## Tuning the volume per atom of Ca3SnI8 (P3m1) by biaxial strain in the (0001) plane

At which biaxial strain in the (0001) plane does the volume per atom of Ca3SnI8 (P3m1) reach 40.503 Å³, within 0.050 Å³? This was determined by rev-vdW-DF2 calculations in VASP. The available settings are limited to -1, -0.5, 0, +0.5 and +1 %.

A first calculation at 0 % gives a value of 40.276 Å³. So far the value is too low. It is known that stretching a crystal usually gives it more volume. The search therefore continues with +1 %, and the result is 40.741 Å³. According to a straight line through the last two values, the target should be met at roughly +0.49 %. The run at +0.5 %, the nearest setting available, gives 40.508 Å³. This result is close enough to the target, within the stated tolerance, and the search ends at this point.